The task is to find, among 12 crystals of four elements, a crystal whose formation energy is -2.272 eV/atom, allowing a deviation of 0.100 eV/atom. We calculate the candidates one after another with PBE in GPAW 26.7.0.

To guide the search we use the mean atomic mass, which is known for each candidate and shown in the following table.

```
candidate    structure  mean atomic mass (u)
ZrHfCoP             Pm                  89.9
Zn4CdSe2S3          Cm                  62.8
CsRb3H2Br2      I4/mmm                  68.9
ScAlIn2O6           Cm                  39.8
Cu2HgSiTe4         I-4                 108.3
Ni4CuAg7Sn4         Pm                  95.5
Pd2RuMo3Si3       P3m1                  76.2
Sr2TiTaO6       P4/mmm                  50.0
SrCaW2O8           I-4                  51.9
GaCd2CuS4        I-42m                  60.8
BaCaCl2F2         Imma                  47.7
MgPb2Se2S        P-3m1                 104.8
```

Earlier results for crystals of four elements show that those with a higher mean atomic mass mostly have a higher formation energy. We use this trend to guide our choice.

Our starting candidate is GaCd2CuS4, whose formation energy is found to be -0.603 eV/atom.

The result exceeds the target. Following the rule of thumb, we move to a lower mean atomic mass and calculate ScAlIn2O6, whose mean atomic mass is 39.8 u. The result is -2.294 eV/atom.

With this result we have found the crystal we were looking for, and no further candidates need to be examined.